Among 12 crystals of three elements, a crystal with a minimum direct gap of 8.945 eV, within 0.200 eV, was sought by calculating the minimum direct gap of one candidate after another with HSE12s in VASP 6.6.1. Before the calculations, the structures were relaxed with r2SCAN. The table below gives the known mean atomic mass of every candidate.

```
candidate  structure  mean atomic mass (u)
Al4SbAs3        Amm2                    57
NaBO2          I-42d                    16
In3AsP2         Imm2                    80
AlGaSe5          I-4                    70
SnPbO3           R-3                    75
TaCu3Se4       P-43m                    86
SiPbP2         I-42d                    74
SrAg2Se2       P-3m1                    92
Ga3AsP2         Imm2                    58
BaSnO3           R-3                    61
KNbO3            R3m                    36
InCuTe2        P-4m2                   108
```

For crystals of three elements, earlier calculations indicate that the minimum direct gap is mostly smaller where the mean atomic mass is higher. The search made use of this. For In3AsP2, the first crystal calculated, the minimum direct gap is 1.063 eV. As the value is below the target, NaBO2 is chosen next for its lower mean atomic mass of 16 u, and it gives 8.823 eV. Its result meets the target of 8.945 eV within the tolerance, which identifies it as the crystal sought.